Finding the biaxial strain in the (111) plane that gives GaAs (zinc blende) the wanted mean nearest-neighbour distance

Using PBE in GPAW, we looked for the biaxial strain in the (111) plane at which the mean nearest-neighbour distance of GaAs (zinc blende) comes to 2.4270 Å, allowing a deviation of 0.0030 Å. Calculations are available only at -4.5, -3, -1.5 and 0 %, so the answer is limited to these settings.

The search began at 0 %, where the value is 2.4976 Å.

The value so far is too high, and since stretching a crystal usually moves its atoms apart, the next run moved to -1.5 %, which gave 2.4729 Å.

A linear estimate from the last two runs points to about -4.3 %. We used -4.5 %, as near to this as possible, and found 2.4283 Å.

The target, 2.4270 Å, is thus reached within the tolerance after three runs, and the search ends.